# Tuning the band gap of SiO2 (I4/mmm) by biaxial strain in the (001) plane

For SiO2 (I4/mmm), the question was at which biaxial strain in the (001) plane its band gap would equal 5.411 eV, to within 0.006 eV. Runs with PBEsol in VASP were made to answer it. Relaxation of the crystal structures had been carried out beforehand with r2SCAN. The calculations were restricted to the settings 0, +0.5, +1 and +1.5 %, and no other values were accessible.

A first run was made at 0 % and gave 5.522 eV. At the outermost setting the value was too high. This left the settings on one side only, and of these +0.5 % was taken next. It gave 5.498 eV. That step moved towards the target without reaching it, and a run further on, at +1.5 %, gave 5.412 eV. This met the target within the tolerance, which concluded the search.

For reference, the runs were gathered in the following table in chronological order.

| strain (%) | band gap (eV) |
|---|---|
| 0 | 5.522 |
| 0.5 | 5.498 |
| 1.5 | 5.412 |